There are 12 crystals with the rock-salt structure to choose from, and the one wanted has a mean nearest-neighbour distance of 2.63 Å, to within 0.03 Å. Its mean nearest-neighbour distance is found by calculations with PBEsol+SOC in VASP, done for one candidate after another. The following table gives the mean atomic mass of all candidates, which is known beforehand.

| candidate | mean atomic mass (u) |
|---|---|
| LiCl | 21 |
| HfN | 96 |
| SnTe | 123 |
| KF | 29 |
| CdTe | 120 |
| NaCl | 29 |
| InTe | 121 |
| GaTe | 99 |
| CdSe | 96 |
| GeSe | 76 |
| HfC | 95 |
| LaTe | 133 |

The choice of candidates was guided by a trend seen in earlier results for crystals with the rock-salt structure: those with a higher mean atomic mass mostly have a larger mean nearest-neighbour distance.

CdSe is calculated first, with a result of 2.82 Å.

Since the result is above the target, a crystal with a lower mean atomic mass is chosen next. This is GeSe, whose mean atomic mass is 76 u, and it gives 2.78 Å.

The result lies above the target, so KF is tried next, as its mean atomic mass is lower (29 u). It gives 2.65 Å.

Since this lies within the tolerance, this crystal is the one being searched for.